At which pressure does the lattice parameter c of GeSnSb4Te8 (R-3m) come to 79.72 Å, within 0.10 Å? This is determined here by calculations with LDA, carried out in CP2K. Only the settings 0, 1.5, 3 and 4.5 GPa were available for the runs.

A first calculation at 0 GPa returns 80.91 Å. At this point the result is too high. It is known that pressure usually shortens the lattice parameters. This points the search toward 3 GPa, where the value is 78.95 Å. A linear estimate from the last two results places the target near 1.8 GPa, so the next run is at 1.5 GPa, the closest available setting. It yields 79.74 Å. The result lies within the tolerance, and the search is complete after three runs.

Each run mentioned above appears in the table that follows, in the order in which it was performed.

| pressure (GPa) | c (Å) |
|---|---|
| 0 | 80.91 |
| 3 | 78.95 |
| 1.5 | 79.74 |